Finding the biaxial strain in the (0001) plane that gives GaSe (P-6m2) a chosen mean nearest-neighbour distance

Suppose we want the mean nearest-neighbour distance of GaSe (P-6m2) to be 2.4440 Å, within 0.0010 Å. At which biaxial strain in the (0001) plane does this happen? We find out through calculations with r2SCAN+D3(BJ), run in GPAW 26.7.0. Only 0, +1.2, +2.4 and +3.6 % are available as settings for the runs, and any answer must be chosen from among them.

Our first calculation, at +3.6 %, yields 2.4666 Å. Because the current value is too high, we need to push it the other way. Here a basic physical fact helps: stretching a crystal usually moves its atoms apart. Following it, we choose +1.2 % and obtain 2.4516 Å. If we draw a straight line through the two most recent results, it meets the target near 0.0 %. We therefore run at 0 %, the closest available setting, and get 2.4445 Å. With 2.4445 Å at 0 %, we have reached the target of 2.4440 Å. The search took three runs.